### Crystals that contain arsenic selected by effective electron mass

Calculations with PBEsol in VASP, carried out for one candidate at a time, are used to find which of 10 crystals that contain arsenic has an effective electron mass of 0.32 mₑ within 0.01 mₑ.

The table below lists the band gap of each candidate, taken from earlier calculations.

<table>
<tr><th>candidate</th><th>structure</th><th>band gap (eV)</th></tr>
<tr><td>Al2GaSbAs2</td><td>I-4m2</td><td>0.883</td></tr>
<tr><td>Al2Ga3Sb3As2</td><td>Cm</td><td>0.324</td></tr>
<tr><td>Al2InAs3</td><td>Imm2</td><td>1.028</td></tr>
<tr><td>Al2In2Sb3As</td><td>Fmm2</td><td>0.395</td></tr>
<tr><td>AlAs</td><td>zinc blende</td><td>1.339</td></tr>
<tr><td>Sr3As2O8</td><td>R-3m</td><td>3.953</td></tr>
<tr><td>KTl2AsO4</td><td>I-42m</td><td>0.560</td></tr>
<tr><td>CdSiAs2</td><td>I-42d</td><td>0.580</td></tr>
<tr><td>Al2GaIn4As7</td><td>C2</td><td>0.323</td></tr>
<tr><td>KAs4ClO6</td><td>P6/mmm</td><td>3.320</td></tr>
</table>

For crystals that contain arsenic, previous results show a larger effective electron mass in most cases where the band gap is larger. This relation directs the search. The first candidate is Al2InAs3, with an effective electron mass of 0.07 mₑ. Since the result is too low, KAs4ClO6 is chosen next for its larger band gap (3.320 eV). Its calculation yields 0.39 mₑ. This is too high, so a crystal with a smaller band gap is taken next: AlAs, whose band gap is 1.339 eV. It gives 0.32 mₑ. The result matches the target of 0.32 mₑ within the tolerance, so this is the crystal that was looked for.